This memo records a search for the pressure at which KF (rock salt) has an elastic constant C44 of 2.97 GPa, within 0.50 GPa, using PET-OMAD-S in UPET. The accessible settings are limited to 0, 5, 10 and 15 GPa.

Starting at 10 GPa, the calculation gives 8.52 GPa. With the value too high and no direction yet known, the next setting is 0 GPa. Result: 13.88 GPa. The result moved away from the target, so the search reverses to 15 GPa, which gives 3.21 GPa. This is within tolerance of the target, and the search ends.

The following table records each run described above, in the order performed.

```
pressure (GPa)	C44 (GPa)
10	8.52
0	13.88
15	3.21
```